The aim was a pressure of -13.3 GPa for HfC (rock salt), with a tolerance of 1.0 GPa, reached by varying the isotropic strain. All runs were done in the unnamed code at the PBEsol level. Runs were available for -3, -2.5, -2, -1.5, -1, -0.5, +0.5, +1, +1.5, +2, +2.5 and +3 %, and only for these.

The search began at +0.5 %, which gave -3.6 GPa. The result up to this point was too high, and compressing the lattice raises the pressure. The search accordingly moved to +2.5 %, where the value was -15.9 GPa. The straight line through the last two points crossed the target at about +2.08 %. At +2 %, the nearest setting, the result was -13.1 GPa. The result lay within the tolerance of the target, so no further runs were made.